### A crystal with a prescribed Debye temperature from among crystals that contain mercury

The question here is which of 10 crystals that contain mercury has a Debye temperature of 135.75 K, to within 2.00 K. I calculated the Debye temperature of the candidates one after another with SevenNet-l3i5+D3(BJ), using SevenNet 0.13.0. Table 1 lists the mean nearest-neighbour distance of each candidate, taken from earlier calculations.

```
candidate     structure  mean nearest-neighbour distance (Å)
Cd3HgTe2Se2        P3m1                               2.7181
Hg3Sb2S2Cl8        C2/m                               2.5207
HgS              P6_3mc                               2.5670
MgCd2HgS4            Cm                               2.4914
ZnHg5S6              Pm                               2.4800
MgHgS2             P3m1                               2.4727
CdHgS2             P3m1                               2.5501
Hg3BiSbS2Cl8         Cm                               2.5568
CdHgTeSe            R3m                               2.7008
BaHgAsF          P4/nmm                               2.7534
```

The choice of candidates was guided by earlier results for crystals that contain mercury, in which a larger mean nearest-neighbour distance was mostly accompanied by a lower Debye temperature.

The first candidate was MgCd2HgS4, for which I obtained a Debye temperature of 192.60 K.

The result lies above the target, which calls for a larger mean nearest-neighbour distance. I took Cd3HgTe2Se2, at 2.7181 Å, and its calculation gave 135.04 K.

This agrees with 135.75 K within the tolerance, so no further candidates needed to be examined.